We look for the biaxial strain in the (0001) plane that brings the mean nearest-neighbour distance of AlGaAsN (P3m1) to 2.058 Å, within 0.001 Å, calculating each setting with SevenNet-0 in SevenNet. The settings available for the runs are -1, 0, +1 and +2 %, and no others.

Run one is at 0 %. It gives 2.052 Å.

So far the result is too low. We know that stretching a crystal usually moves its atoms apart, so the next run uses +1 %. It gives 2.058 Å. This is within the tolerance, so the search ends here.